Which of the 12 crystals that contain aluminium has a formation energy within 0.04 eV/atom of −0.80 eV/atom? I calculated the candidates in turn with r2SCAN, using the unnamed code.

The mean nearest-neighbour distance of each candidate is known from earlier calculations and is listed below.

\begin{tabular}{lrr}
\hline
candidate & structure & mean nearest-neighbour distance (Å) \\
\hline
AlGa3InSb5 & R3m & 2.674 \\
Al2GaInP4 & P-4m2 & 2.395 \\
Al2GaSb2As & Imm2 & 2.536 \\
Mn5Al4Ga & P4/mmm & 2.618 \\
Zn2AlAgSO3 & Cm & 1.952 \\
GaAlN2 & P4/mmm & 2.067 \\
Al3As2P & Cmc2\_1 & 2.401 \\
ScAlGaN3 & C2/c & 2.067 \\
Al6PN5 & P3m1 & 1.927 \\
AlGaBiAs & R3m & 2.540 \\
LuAl3 & Cu3Au type & 2.940 \\
Hf3Al3C5 & P6\_3/mmc & 2.126 \\
\hline
\end{tabular}

Earlier results for crystals that contain aluminium show that those with a larger mean nearest-neighbour distance mostly also have a higher formation energy, and this is used to guide the choice of candidates.

1. The first candidate is Al2GaSb2As, with a calculated formation energy of −0.33 eV/atom.
2. The value is too high. Moving to a smaller mean nearest-neighbour distance, the next candidate was Hf3Al3C5, with 2.126 Å, and it gave −0.76 eV/atom.

This crystal is accordingly the one that was being looked for, and no further candidates need to be examined.